**Searching crystals that contain hafnium for a given elastic constant C12**

The workflow calculates the elastic constant C12 of 8 crystals that contain hafnium, one at a time. It stops when a result lies within 4 GPa of 33 GPa. The calculations use PET-OMat-S in UPET 0.3.1. Each candidate has a volume per atom from earlier calculations. These values are collected in the following table.

```
candidate  structure  volume per atom (Å³)
HfAlWC         P-6m2                 14.78
ZrHf2CN2      I4/mmm                 12.13
HfFePd6       P4/mmm                 15.42
HfCoF6         Fm-3m                 16.62
Hf5VC4         P-3m1                 14.54
HfCrWC3         P3m1                 10.51
Hf4Sn3        P6/mmm                 22.34
HfWCN           P3m1                 11.30
```

For crystals that contain hafnium, earlier results show a trend. Where the volume per atom is larger, the elastic constant C12 is mostly lower. The choice of candidates follows this trend.

Candidate one is HfWCN. It yields 154 GPa. Since the value is too high, the next crystal needs a larger volume per atom. HfCoF6 has a volume per atom of 16.62 Å³. Its calculated value is 31 GPa. The target of 33 GPa is met by HfCoF6, with 31 GPa.